Here 14 crystals that contain scandium are screened for a maximum zone-centre phonon frequency without LO shift of 670.4 cm⁻¹, with a tolerance of 20.0 cm⁻¹, by calculating one candidate after the other with PET-MAD-S 1.6 in UPET 0.3.1.

The table below lists the mean nearest-neighbour distance for each candidate, taken from earlier calculations.

| candidate | structure | mean nearest-neighbour distance (Å) |
|---|---|---|
| LuSc2F9 | Cmmm | 2.0248 |
| YSc2F9 | Cmmm | 2.0313 |
| ScIn5N6 | Cm | 2.1435 |
| Y2ScNb | Pmm2 | 3.1463 |
| ScZn2Au | Heusler | 2.7538 |
| ScBi2S4I | P4/mmm | 2.7633 |
| BaScGeF | P4/nmm | 2.7128 |
| ScAlGaN3 | Imm2 | 2.0607 |
| Sc2GeTe2Se2 | Imm2 | 2.6982 |
| YSc4Al2InN8 | Cm | 2.0113 |
| YSc2AlN4 | I4/mmm | 2.1410 |
| Sc6GaBiC2 | P4/mmm | 2.4309 |
| YScAg2H8 | I-4 | 1.9259 |
| Sc2AlGaN4 | R3m | 2.1389 |

For crystals that contain scandium, earlier results show that the maximum zone-centre phonon frequency without LO shift is mostly lower where the mean nearest-neighbour distance is larger, so the search follows that trend. The first candidate is ScBi2S4I, and its maximum zone-centre phonon frequency without LO shift comes out at 280.4 cm⁻¹. That is too low, so the next candidate should have a mean nearest-neighbour distance that is smaller: YSc2AlN4, with 2.1410 Å. It gives 549.3 cm⁻¹. As the result lies below the target, the search continues with YSc4Al2InN8, where the mean nearest-neighbour distance is smaller at 2.0113 Å, and obtains 674.5 cm⁻¹. Since this meets the target value 670.4 cm⁻¹, the search is finished.